Search over pressure for a wanted volume per atom of TiRu (CsCl type)

The aim was to find the pressure at which the volume per atom of TiRu (CsCl type) reached 14.315 Å³, within 0.010 Å³. Calculations with PBE in VASP were used to answer this. Only the settings 0, 1.5, 3 and 4.5 GPa were available for the runs.

The first run, at 0 GPa, gave 14.600 Å³. At this point the result was too high. It is known that pressure lowers the volume per atom. The search therefore moved to 1.5 GPa, which gave 14.500 Å³. A linear estimate from the last two runs put the target at about 4.3 GPa, so the next run was made at the nearest available setting, 4.5 GPa. It gave 14.312 Å³. This was within the tolerance of the target, and the search ended after three runs.